Screening crystals that contain fluorine by density

This search looks for a density of 3.71 g/cm³, within 0.10 g/cm³, among 8 crystals that contain fluorine. Each candidate is calculated in turn with PBE+SOC in SIESTA. For guidance, the known mean atomic mass of each candidate appears below.

```
candidate                  mean atomic mass (u)
CsF (rock salt)                              76
CsCdF3 (cubic perovskite)                    60
RbF (rock salt)                              52
NaIF2 (R-3m)                                 47
NaF (rock salt)                              21
KF (rock salt)                               29
BaSrNF (R3m)                                 64
Na2F (CdI2 type)                             22
```

In earlier results for crystals that contain fluorine, a higher mean atomic mass usually accompanies a higher density. Candidates are chosen with this in mind.

The search begins with CsF. Its density is 4.54 g/cm³. The result is too high. We therefore pick a crystal with a lower mean atomic mass: BaSrNF, at 64 u. It gives 4.97 g/cm³. Contrary to the trend, BaSrNF takes us further from the target. This shows that the mean atomic mass does not decide everything. We continue. Since the value is above the target, we try NaIF2, with a lower mean atomic mass of 47 u. This gives 3.28 g/cm³. The last two results define a straight line. It meets the target at a mean atomic mass of roughly 51 u. We take RbF (52 u), the nearest candidate left, and obtain 3.71 g/cm³. This lies within the tolerance, so this crystal is the one looked for.